### A crystal with a chosen density of states near the Fermi level among films that contain antimony

Aim: find which of 9 films that contain antimony has a density of states near the Fermi level of 0.60 states/eV per atom, within 0.01 states/eV per atom. The density of states near the Fermi level is calculated with r2SCAN+rVV10 in the unnamed code, one candidate at a time. Known values of mean nearest-neighbour distance from earlier calculations are given in the table for each candidate.

| candidate | crystal structure | film | mean nearest-neighbour distance (Å) |
|---|---|---|---|
| ThSb(001) | rock salt | 15.7 Å | 3.1264 |
| NiSb2(010) | Pnnm | 9.4 Å | 2.4903 |
| Th2SnSb(001) | – | 13 Å, Sn at the surface | 3.1392 |
| In2AuSb3(010) | Imm2 | 7.0 Å | 2.7618 |
| InCu2Sb(11-20) | P-6m2 | 6.3 Å | 2.5493 |
| Cu3SbTe4(100) | I-42m | 15.1 Å | 2.5526 |
| Rb2SbCl6(111) | Fm-3m | 17.5 Å | 2.7289 |
| Th2SbAs(001) | – | 13 Å, As at the surface | 3.0525 |
| Th2BiSb(001) | – | 13 Å, Bi at the surface | 3.1668 |

For films that contain antimony, earlier results link mean nearest-neighbour distance and density of states near the Fermi level. A larger mean nearest-neighbour distance mostly comes with a higher density of states near the Fermi level. The choice below follows this.

First candidate: Th2SnSb(001). Its density of states near the Fermi level comes out at 0.62 states/eV per atom. This is too high. The next choice is ThSb(001), whose mean nearest-neighbour distance is smaller, at 3.1264 Å. It gives 0.60 states/eV per atom. The result is within the tolerance. This crystal is the answer. The search took two runs.